Search over biaxial strain in the (001) plane for a chosen volume per atom of ZrHf3TiN5 (Imm2)

Runs with SevenNet-l3i5 in SevenNet 0.13.0 are used to find the biaxial strain in the (001) plane at which ZrHf3TiN5 (Imm2) reaches a volume per atom of 11.255 Å³. A deviation of up to 0.020 Å³ is accepted. Calculations are available only at -1.5, -0.75, 0, +0.75 and +1.5 %.

At −0.75 %, the first run gives 11.363 Å³.

A result that is too high calls for a change of setting. The change is chosen because stretching a crystal usually gives it more volume. −1.5 % is taken next. It yields 11.268 Å³. The target of 11.255 Å³ is reached within the tolerance. The search ends after two runs.